Our goal is a crystal with a density of 9.3 g/cm³, within 0.4 g/cm³, chosen from 12 crystals of space group R-3m. The calculations use AM05 in SIESTA 5.4.2, and we run them for one candidate at a time. For each candidate, the mean atomic mass is already available. The table below lists it.

\begin{tabular}{lr}
\hline
candidate & mean atomic mass (u) \\
\hline
SiC & 20.05 \\
ScInN2 & 46.95 \\
K6SeC & 40.70 \\
NiCu & 61.12 \\
Y2Sc3N5 & 38.27 \\
CaSnN2 & 46.70 \\
YCuO2 & 46.11 \\
AlNi & 42.84 \\
ZrHf4N5 & 87.52 \\
Ta4NbC5 & 87.68 \\
Al3GaH12 & 10.17 \\
GaP & 50.35 \\
\hline
\end{tabular}

Let us use what is already known about crystals of space group R-3m. For these crystals, earlier results show that a higher mean atomic mass mostly comes with a higher density, and this helps us decide which candidate to try. The first candidate is ScInN2. Its density comes out as 6.5 g/cm³. Too low, so next comes NiCu with a higher mean atomic mass of 61.12 u, giving 9.5 g/cm³. This falls within the tolerance, so the search is complete after two runs, and this crystal is our answer.